Which biaxial strain in its plane puts the film height of ZrSnSe2S2 (single layer) at 3.221 Å, within 0.006 Å? Calculations with PBE in CP2K settle it. Runs are only available at -1.2, 0, +1.2 and +2.4 %.

I started at 0 % and got 3.303 Å.

Too high, but one run can't show which way to move. A second run at +1.2 %: 3.265 Å.

The last two runs, joined by a straight line, put the target near +2.6 %. The closest available, +2.4 %, gives 3.225 Å.

This is within the tolerance, and the search is done.